The task is to find, among 11 crystals that contain selenium, a crystal whose minimum direct gap is 1.469 eV within 0.030 eV. Each candidate is computed in turn with r2SCAN+rVV10+SOC in the unnamed code. Earlier calculations give the following values of volume per atom for the candidates.

| candidate | volume per atom (Å³) |
|---|---|
| Ga3InSe4 (P3m1) | 25.7 |
| MoSe2 (R3m) | 20.6 |
| InSe (P6_3/mmc) | 29.6 |
| Zn3Te2Se (I-4m2) | 26.2 |
| Sn3TeSe5 (R3) | 27.5 |
| WSe2 (P6_3/mmc) | 20.7 |
| PbSe (Cmcm) | 28.4 |
| Zn4PbSe5 (R3m) | 24.9 |
| MoSe2 (P6_3/mmc) | 20.6 |
| Cd3Te2Se (I-4m2) | 32.4 |
| Cd2TeSe (P3m1) | 31.4 |

To guide the choice, we use a trend from earlier results for crystals that contain selenium: those with a larger volume per atom mostly have a smaller minimum direct gap.

For Ga3InSe4, the first candidate, the result is 1.106 eV.

As the value falls short of the target, the next candidate should have a smaller volume per atom. This is WSe2, at 20.7 Å³, which gives 1.394 eV.

Too low, then. Next is MoSe2 (R3m), whose volume per atom of 20.6 Å³ is smaller, and it yields 1.456 eV.

Here we have found the crystal in question, and no further run is needed.